I searched 12 crystals of space group P3m1 for a longitudinal speed of sound of 6.1 km/s, with a tolerance of 0.1 km/s, calculating one candidate at a time with r2SCAN in the unnamed code.

From earlier calculations I already had the volume per atom of each candidate:

| candidate | volume per atom (Å³) |
|---|---|
| TiNbSi | 17.353 |
| Hf2TaC2N | 11.781 |
| AlAgS2 | 18.348 |
| Cd4TeSe3 | 30.398 |
| In6Sb3As2P | 31.314 |
| NbAlC2 | 12.507 |
| ScAl3Ga2N6 | 11.372 |
| Mg2ZnCdO4 | 12.859 |
| HfNbSi | 19.052 |
| ZrNbSi | 19.488 |
| SiGe7 | 22.403 |
| CdHg2S3 | 25.820 |

For crystals of space group P3m1, earlier results show that those with a larger volume per atom mostly have a lower longitudinal speed of sound, so I used that to guide the choice. The first run, on HfNbSi, gives 4.7 km/s. That is too low. The next candidate has a smaller volume per atom. It is NbAlC2, at 12.507 Å³, and it gives 6.8 km/s. Linearly, the last two results point to a volume per atom of about 14.689 Å³. The nearest remaining crystal is Mg2ZnCdO4 with 12.859 Å³. It comes out at 6.1 km/s. That matches 6.1 km/s, so this is the crystal I was after, found in three runs.